Problem: at which biaxial strain in the (010) plane does the minimum direct gap of Na2SiO3 (Cmc2_1) reach 4.061 eV, within 0.010 eV? Calculations with PBEsol in VASP 6.6.1 answer this. The setting must be one of -2.4, -1.2, 0, +1.2 and +2.4 %, as no other runs are possible.

Starting at 0 %, the result is 4.189 eV. Since the value is too high and a single run gives no direction, a second run follows at +1.2 %, with 4.130 eV. A straight line through the last two runs reaches the target at about +2.6 %. The nearest available setting is +2.4 %, which gives 4.065 eV. That result is close enough to the target of 4.061 eV, and the search stops after three runs.